## Finding the share of N replaced by C at which Zr3HfN4 (Cmmm) reaches a chosen mean nearest-neighbour distance

For Zr3HfN4 (Cmmm), the question is what share of N replaced by C gives a mean nearest-neighbour distance of 2.2765 Å, within 0.0030 Å. Runs at different settings were calculated in CP2K with optB88-vdW. It should be kept in mind that runs are possible only at 0, 25, 50, 75 and 100 %.

The value at 0 %, the first setting tried, is 2.2655 Å. Since the first result was too low and it came from the setting at the very end of the range, the search had to move in the only direction left. This led to 50 %, which gave 2.2995 Å. A straight line through the last two runs reaches the target at about 16 %. The nearest setting available is 25 %, which gives 2.2776 Å. With this value inside the tolerance, the search is finished.